Our question: which of 13 crystals that contain antimony has an elastic constant C33 of 105.59 GPa, within 5.00 GPa? We calculate the elastic constant C33 for one candidate at a time, with PET-MAD-S 1.6 in UPET.

From earlier calculations, we have the following values of mean nearest-neighbour distance.

```
candidate	structure	mean nearest-neighbour distance (Å)
Al6SbAs3P2	P3m1	2.44
Al2Ga2Sb3As	R3m	2.58
Li5Sb	R32	2.82
In3Sb2P	I-4m2	2.71
InBSb2	P-4m2	2.47
Y2MgSb2	P4/mbm	3.04
AlGa3SbP5	R3m	2.38
Cu2GeSbP	P4mm	2.52
InAlSb2	P-4m2	2.72
Ga6SbAs3N2	P3m1	2.22
Cs2AgBiSb2	P-4m2	3.32
Ga2In2SbAs3	R3m	2.53
Al6SbN5	P3m1	1.96
```

Here a rule from crystals that contain antimony helps. As the mean nearest-neighbour distance goes up, the elastic constant C33 mostly goes down in these crystals. We choose accordingly.

We begin with Li5Sb. Its calculated elastic constant C33 is 47.33 GPa. Since the value is too low, a crystal with a smaller mean nearest-neighbour distance is chosen next. This is AlGa3SbP5, with 2.38 Å, and it gives 123.90 GPa. Draw a straight line through the last two results. It puts the target at a mean nearest-neighbour distance of about 2.49 Å. Of the candidates left, InBSb2 comes nearest, at 2.47 Å. It gives 107.78 GPa. That is our crystal. In total we made three runs.